Calculations with PBEsol in Quantum ESPRESSO are used to search 10 crystals of space group P6_3/mmc for a maximum zone-centre phonon frequency without LO shift of 766.49 cm⁻¹, within 10.00 cm⁻¹. One candidate is calculated at a time.

Values of the mean nearest-neighbour distance from earlier calculations are available for all candidates and are tabulated below.

```
candidate  mean nearest-neighbour distance (Å)
MoN2                                    1.6098
AlInO3                                  1.9390
Hf2SN2                                  2.2413
ZrBeSi                                  2.3592
LiInC                                   2.3809
GaAgO2                                  2.0192
CaMoN2                                  2.1838
ScInO3                                  2.0777
NaNbS2                                  2.5625
NaNbSe2                                 2.6833
```

Among crystals of space group P6_3/mmc, a larger mean nearest-neighbour distance has in earlier results mostly gone with a lower maximum zone-centre phonon frequency without LO shift. The choice of candidates is guided accordingly. For NaNbSe2, the first candidate, the calculated maximum zone-centre phonon frequency without LO shift is 314.45 cm⁻¹. The result lies below the target, so ScInO3 is taken next because of its smaller mean nearest-neighbour distance of 2.0777 Å. It gives 636.25 cm⁻¹. The linear estimate based on the last two results corresponds to a mean nearest-neighbour distance of approximately 1.8326 Å. The next candidate is therefore AlInO3, with 1.9390 Å, which gives 760.15 cm⁻¹. The search is therefore complete, with this crystal as the result after three runs.